## The strain along [001] under uniaxial stress that gives Ta2PbO6 (Pnma) a chosen minimum direct gap

The task is to find the strain along [001] under uniaxial stress that brings the minimum direct gap of Ta2PbO6 (Pnma) to 2.592 eV, within 0.008 eV. Each run uses PBEsol in Quantum ESPRESSO 7.5. Only the settings -0.8, 0, +0.8 and +1.6 % are available for this search.

The first run, at +1.6 %, gives 2.700 eV.

The first result, from a setting at the end of the range, lies above the target. The remaining settings all lie on one side, and the search picks 0 % from them. This run returns 2.608 eV.

The last step moved the right way but not far enough, so the next run goes further, to −0.8 %. It gives 2.566 eV.

Between the neighbouring settings −0.8 % and 0 % the result passes 2.592 eV, yet neither setting reaches the tolerance. The search reports 0 % as the closest, with 2.608 eV, and estimates from a straight line that the target lies at about −0.30 %.